### Searching crystals that contain selenium for a target Debye temperature

This page records a search among 9 crystals that contain selenium for a Debye temperature of 267.5 K, with a tolerance of 3.0 K. Each candidate is calculated in turn with PET-OMat-S in UPET. The table below lists the volume per atom for each candidate, taken from earlier calculations.

```
candidate	volume per atom (Å³)
MgZn5Se2S4 (P3m1)	21.80
Cd4Hg2Se5S (P3m1)	29.58
CdPbSeS (P4/mmm)	25.61
Zn7Te5Se2 (R3m)	27.86
Zn2Cd2Te3Se (Pmm2)	31.20
Mg5Se3S2 (I-4m2)	25.36
MgSn2Se2S (P-3m1)	24.75
NaBiSeS (R3m)	26.00
Mg2Cd2TeSe3 (C2)	29.98
```

Among crystals that contain selenium, a larger volume per atom has mostly gone with a lower Debye temperature in earlier results. We use this to choose the next candidate.

A first calculation, for Cd4Hg2Se5S, yields a Debye temperature of 172.3 K. The value falls short of the target, which points to a smaller volume per atom. The next candidate is MgZn5Se2S4, with 21.80 Å³, giving 311.9 K. The linear estimate from the last two results is a volume per atom of about 24.27 Å³. The closest remaining candidate is MgSn2Se2S, at 24.75 Å³, which gives 257.5 K. The search has ended without a match. Going by the results so far and the rule that guided the search, the crystal we are after should have a volume per atom between 21.80 Å³ and 24.75 Å³, but none of the untried candidates falls in that range. The nearest result was for MgSn2Se2S, at 257.5 K.